Which of 8 crystals that contain selenium reaches a formation energy of -1.02 eV/atom, within 0.03 eV/atom? We answer by computing candidates in turn with PET-MAD-S 1.6 in UPET. The mean atomic mass is already known for every candidate, as listed below.

```
candidate	structure	mean atomic mass (u)
Zn4Hg4Te4SeS3	Pm	109.34
Mg3Zn6Cd3Se4S8	Cm	57.28
Hg5Se2S3	R3m	125.71
Mg2GaAgSe4	Pmn2_1	67.76
Hg6Te5Se	Cm	160.04
Tl3AsSe3	R3m	132.14
Be4CdSe4S	Imm2	49.64
Rb2CaHfSe4	C2/m	88.17
```

The choice of candidates follows a trend in earlier results for crystals that contain selenium. There, a higher mean atomic mass mostly comes with a higher formation energy.

We compute Hg6Te5Se first and obtain -0.22 eV/atom.

Since the value is above the target, we try Zn4Hg4Te4SeS3, with a lower mean atomic mass of 109.34 u. This gives -0.43 eV/atom.

The value lies above the target, so we move to a lower mean atomic mass. Mg2GaAgSe4 has 67.76 u and gives -1.00 eV/atom.

With this result inside the tolerance, the search identifies this crystal and stops.